The aim is the pressure at which ZrO2 (fluorite) has a change in volume per atom of -2.7 %, to within 0.2 %. Calculations use LDA in CP2K. The choice is limited to 4, 8, 12 and 16 GPa, since calculations are possible at these settings and at no others.

A first run at 16 GPa yields -5.1 %. The search began at the limit of the available settings, and the result there was too low. With only one direction left open, the next run took 8 GPa and returned -2.7 %. Since the result is within the tolerance, the search ends.